Tuning the volume per atom of TiWO5 (Pmn2_1) by biaxial strain in the (001) plane

Task: find the biaxial strain in the (001) plane at which TiWO5 (Pmn2_1) has a volume per atom of 13.566 Å³ (tolerance 0.040 Å³). Method: r2SCAN, in VASP. Restriction: the setting is limited to -2.4, -1.2, 0, +1.2 and +2.4 %.

The first run is at 0 % and gives 13.195 Å³. The value so far is too low. Since stretching a crystal usually gives it more volume, the next setting is +1.2 %, on the side this indicates. It gives 13.384 Å³. A straight line through the last two runs reaches the target at about +2.4 %. The nearest available setting is +2.4 %, which gives 13.585 Å³. The target is 13.566 Å³, and this result is within the tolerance. Total: three runs.